Which of 14 crystals of three elements has a shear modulus of 98.2 GPa, within 7.0 GPa? To answer this, the shear modulus of one candidate after another is calculated with PET-OMat-S in UPET 0.3.1. Previous calculations supply the formation energy of all candidates, as shown in the table below.

```
candidate  structure  formation energy (eV/atom)
Cu5AgSn2        Pmm2                        0.02
Ge7SnPb6          C2                        0.23
FeCo2Ni       P4/mmm                       -0.03
Hf2CN         P4/mmm                       -1.47
Ti3W3C5           Cm                       -0.52
Mg3Fe3As4      P-43m                       -0.10
Ag3BiS3          R3c                       -0.15
Fe4Te3S5          R3                       -0.28
Nb3VP4          Pmm2                       -0.91
TiNb3N4        P-6m2                       -1.25
SiGeSn3           Pm                        0.09
Mn2HgTe3       I-4m2                       -0.12
VFe2N3         P-3m1                       -0.21
CoNi3B2         Fmm2                       -0.26
```

Among crystals of three elements, a higher formation energy has mostly gone together with a lower shear modulus in earlier results, and the search uses this as a guide. For FeCo2Ni, the first candidate, the result is 82.7 GPa. To raise the value toward the target, we move to a lower formation energy with Ag3BiS3, whose formation energy is -0.15 eV/atom. Its result is 7.5 GPa. The result for Ag3BiS3 moved away from the target, contrary to the rule of thumb, so the formation energy is evidently not all that counts. The search continues. Since the last result is too low, Nb3VP4 is chosen next for its lower formation energy of -0.91 eV/atom. The calculation gives 112.0 GPa. As the result exceeds the target, we turn to a crystal with a higher formation energy, namely Ti3W3C5 (-0.52 eV/atom), which yields 144.6 GPa. The calculation for Ti3W3C5 did not follow the rule of thumb, as its result lies further from the target. The formation energy is thus only a rough guide, and the search proceeds. To bring the value down toward the target, we move to a higher formation energy with CoNi3B2, whose formation energy is -0.26 eV/atom. Its result is 100.9 GPa. This crystal meets the requirement, and the search is complete after five runs.